The target is a minimum direct gap of 1.11 eV, within 0.06 eV. There are 13 crystals that contain tellurium to choose from. Candidates are calculated one by one, using PBEsol in VASP 6.6.1.

For each candidate, the formation energy has already been calculated. The values are collected below.

| candidate | structure | formation energy (eV/atom) |
|---|---|---|
| Zn2Be2Te2SeS | P3m1 | -0.448 |
| Zn2InAgTe4 | I-42m | -0.303 |
| KInTe2 | I4/mcm | -0.675 |
| Ge4Te3Se | Pm | -0.122 |
| NaLaTe2 | R-3m | -1.361 |
| Mg6TeSe2S3 | Cm | -1.233 |
| CdPbTe2 | R3m | -0.217 |
| LiYTe2 | R-3m | -1.311 |
| Mg4TeSeS2 | Cm | -1.186 |
| Mg3TeSeS | Imm2 | -1.121 |
| Mg2TeSe | P3m1 | -1.000 |
| In2HgTe4 | I-4 | -0.255 |
| BaSnTe2 | R-3m | -0.959 |

Earlier results for crystals that contain tellurium show a trend. Those with a higher formation energy mostly have a smaller minimum direct gap. This guides the choice. The first candidate is Mg2TeSe. Its minimum direct gap comes out at 1.70 eV. The result is above the target. A crystal with a higher formation energy is needed. KInTe2 has a formation energy of -0.675 eV/atom, and it gives 1.14 eV. That is close enough to 1.11 eV. So this crystal is the answer. It took two runs.